This memo sets out a search for the biaxial strain in the (001) plane giving TiCo6W (P4/mmm) a volume per atom of 11.645 Å³ within 0.010 Å³, using PBE calculations in VASP 6.6.1. Calculations can only be run at the following settings: 0, +0.75, +1.5 and +2.25 %.

Starting at 0 %, the value obtained is 11.468 Å³.
It is known that stretching a crystal usually gives it more volume. As the present value is too low, the next run uses +1.5 %, which returns 11.649 Å³.
This is within tolerance of the target, so the search ends after two runs.